### Candidates among crystals of space group P6_322 for a required formation energy

Among 9 crystals of space group P6_322, a crystal with a formation energy of −3.210 eV/atom (tolerance 0.090 eV/atom) is sought. Candidates are calculated one after the other with HSE06 using the unnamed plane-wave code.

The candidates are listed below together with their known mean atomic mass.

```
candidate  mean atomic mass (u)
Mo3N                       75.5
W3N                       141.4
BaGa2O4                    48.7
Al5W                       53.1
BaAl2O4                    36.5
Ca2ZnTe3                   88.1
Zr3N                       71.9
Ti3N                       39.4
Al5Mo                      38.5
```

The choice is guided by earlier results for crystals of space group P6_322, in which the formation energy is mostly higher where the mean atomic mass is higher.

1. A first calculation is made for Ti3N, giving −1.076 eV/atom.
2. As the value lies above the target, BaAl2O4 is selected, having a lower mean atomic mass of 36.5 u. It gives −3.167 eV/atom.

This is the crystal that was sought, and the search ends after two runs.